We determine the pressure at which the density of states near the Fermi level of Fe2NiRu (P4/mmm) reaches 1.23 states/eV per atom to within 0.03 states/eV per atom, using PBE calculations performed with GPAW. The set of settings at which runs were possible comprises 0, 5, 10, 15 and 20 GPa and no others.

The first run, at 5 GPa, gives 1.34 states/eV per atom. This value is too high, and since a single run does not indicate the direction of change, a second run is made at 10 GPa. It gives 1.22 states/eV per atom. The result agrees with the target of 1.23 states/eV per atom within the tolerance, which concludes the search.